### Screening films that contain mercury for a target ionisation energy

Among 14 films that contain mercury, which one has an ionisation energy of 5.37 eV to within 0.04 eV? I find out by calculating candidates one by one with HSEsol, in VASP 6.6.1. The structures used here had been relaxed beforehand with PBEsol, not with the method of the calculations themselves. For each candidate, the table gives its band gap from earlier calculations.

| candidate | crystal structure | film | band gap (eV) |
|---|---|---|---|
| Cd2HgTe2Se(11-20) | P3m1 | 6.7 Å | 1.942 |
| CdHgTeSe(11-20) | R3m | 8.9 Å | 1.682 |
| Zn2Hg2SeS3(11-20) | – | 8 Å, Se at the surface | 2.294 |
| HgCdTe2(100) | Pmn2_1 | 9.2 Å | 1.857 |
| Hg2SeS(11-20) | P3m1 | 8.5 Å | 1.597 |
| MgHgTeSe(11-20) | P3m1 | 6.7 Å | 2.304 |
| Hg2TeSe(110) | Pmc2_1 | 3.9 Å | 1.562 |
| Zn3Hg3Te2Se4(100) | – | 11 Å, Te at the surface | 1.169 |
| Zn2Hg2TeS3(11-20) | – | 8 Å, Te at the surface | 2.313 |
| ZnHgSe2(100) | – | 11 Å, Se at the surface | 1.661 |
| CdHg2Te3(11-20) | P3m1 | 9.2 Å | 1.455 |
| ZnCdHgTe3(11-20) | P3m1 | 6.7 Å | 1.997 |
| HgTe(110) | zinc blende | 9.2 Å | 1.213 |
| Hg5Te4Se(010) | Cm | 9.1 Å | 1.217 |

The choice is guided by a trend seen earlier for films that contain mercury. Where the band gap is larger, the ionisation energy is mostly higher as well.

The first candidate is Hg2SeS(11-20), and its ionisation energy comes out as 6.16 eV. Since the result lies above the target, I choose a candidate with a smaller band gap. It is Zn3Hg3Te2Se4(100) (1.169 eV), and the result is 5.34 eV. So this is the crystal the search was meant to find.